There are 12 crystals that contain arsenic to choose from. The aim is a minimum direct gap of 1.0 eV, within 0.1 eV. Candidates are calculated one after the other with MS2 in VASP 6.6.1.

The volume per atom of every candidate is known from earlier calculations. It is shown below.

| candidate | structure | volume per atom (Å³) |
|---|---|---|
| AlGaAsP | R3m | 21.49 |
| GaAlAs2 | P-4m2 | 22.71 |
| Ga2AsP | R3m | 21.21 |
| AlInAs2 | R3m | 25.47 |
| KAs4ClO6 | P6/mmm | 18.01 |
| KAs4BrO6 | P6/mmm | 18.24 |
| Al3SbAsP | Cm | 23.95 |
| Li2TaAsO6 | P4/m | 10.20 |
| ScAs | zinc blende | 28.56 |
| In2AsP | R3m | 26.98 |
| AlGa2Sb2As | Imm2 | 26.52 |
| Al2AsP | R3m | 21.62 |

Within crystals that contain arsenic, crystals with a larger volume per atom mostly show a smaller minimum direct gap. This comes from earlier results. It guides which candidate we try.

The first candidate is Ga2AsP. Its minimum direct gap comes out at 1.5 eV.

Since the result is too high, the next candidate has a larger volume per atom. It is Al3SbAsP, whose volume per atom is 23.95 Å³. The calculation gives 1.2 eV.

A linear estimate from the last two results points to a volume per atom of about 25.78 Å³. The closest remaining candidate is AlInAs2, with 25.47 Å³. Its result is 1.0 eV.

This value is close enough to 1.0 eV. The search is complete after three runs.